## Screening crystals that contain phosphorus for a target elastic constant C11

This search covers 14 crystals that contain phosphorus. The target is an elastic constant C11 of 135.6 GPa, with a tolerance of 5.0 GPa, and I calculate the candidates singly with PBE in VASP.

I start from earlier calculations, which give the volume per atom for every candidate:

| candidate | structure | volume per atom (Å³) |
|---|---|---|
| Al3In2As3P2 | R3m | 24.6 |
| Ga4SbAsP2 | P-42m | 23.7 |
| Al4P3N | P-43m | 17.7 |
| AlBP2 | P-4m2 | 16.0 |
| Ga2InP3 | P6_3mc | 22.7 |
| AlGaIn2P4 | P-42m | 23.5 |
| Al4AsP3 | P-43m | 21.5 |
| Al2AsP | P2_13 | 20.3 |
| Ga3AsPN | P3m1 | 18.7 |
| ReMoP2 | P-3m1 | 14.4 |
| Lu2PN | P4/mmm | 17.5 |
| In4P3N | P-43m | 23.5 |
| Mg2PBr | P3m1 | 23.4 |
| ScAgPBr | R3m | 24.3 |

I used a trend from earlier results for crystals that contain phosphorus. Those with a larger volume per atom mostly have a lower elastic constant C11.

1. Starting with AlGaIn2P4, I get 104.1 GPa for the elastic constant C11.
2. The value is too low. So the next pick is Al4AsP3, whose volume per atom is smaller, at 21.5 Å³. It gives 120.0 GPa.
3. Since the result is too low, I moved to Al2AsP, whose volume per atom is smaller at 20.3 Å³. The result is 130.8 GPa.

This is the crystal I was looking for, so the search ends after three runs.